The task is to find the pressure at which the lattice parameter a of WSeS (R3m) reaches 3.210 Å, within 0.001 Å. This is determined by calculations with PBE+D3(BJ) in GPAW. Calculations are available only at the following settings: 0, 1, 2 and 3 GPa.

Run 1 at 0 GPa gives 3.218 Å. Pressure usually shortens the lattice parameters, and the value so far is too high. The next run accordingly uses 2 GPa and yields 3.201 Å. A straight line through the last two runs reaches the target at about 0.9 GPa. The nearest available setting is 1 GPa, which gives 3.210 Å. The result is within the tolerance, so no further runs are needed. Total: three runs.

All runs are summarised below in the order of execution.

```
pressure (GPa)  a (Å)
0               3.218
2               3.201
1               3.210
```